## Finding a crystal with a given density among crystals that contain thallium

Among 13 crystals that contain thallium, we look for one whose density equals 7.135 g/cm³ to within 0.100 g/cm³. The density is calculated with PBEsol in GPAW, one candidate after another.

We already know the mean atomic mass of all the candidates, and it is given in the following table.

```
candidate,structure,mean atomic mass (u)
MnTl2GeTe4,I-42m,131
CsTlF2,P4/mmm,94
Na2TlBC2,P-6m2,48
Tl2SnPbTe4,C2/m,156
AlTlAs2,P4/mmm,95
KTlO,C2/m,86
Tl2SnF6,P-3m1,71
MgTlCl3,P6_3/mmc,67
TlCu2Se2,I4/mmm,98
AlTlAsP,P3m1,84
KAl2TlH8,Cmmm,25
Al4Ga3Tl,R-3m,65
TlCu4Se3,P4/mmm,87
```

Since earlier results for crystals that contain thallium mostly pair a higher mean atomic mass with a higher density, we can use the mean atomic mass to steer the search among these candidates.

1. Beginning with Tl2SnPbTe4, we find a density of 8.166 g/cm³.
2. This is too high, so a crystal with a lower mean atomic mass is chosen next: MnTl2GeTe4, with a mean atomic mass of 131 u. It gives 7.474 g/cm³.
3. Since the result is too high, TlCu2Se2 comes next. Its mean atomic mass of 98 u is lower. The calculation gives 8.054 g/cm³.
4. The result for TlCu2Se2 moved away from the target, against the rule of thumb, so the mean atomic mass is evidently not all that counts. We nevertheless continue the search. As the last result is too high, we pick Tl2SnF6, whose mean atomic mass of 71 u is lower, and find 7.116 g/cm³.

That falls within the tolerance, so the search ends here with this crystal after four runs.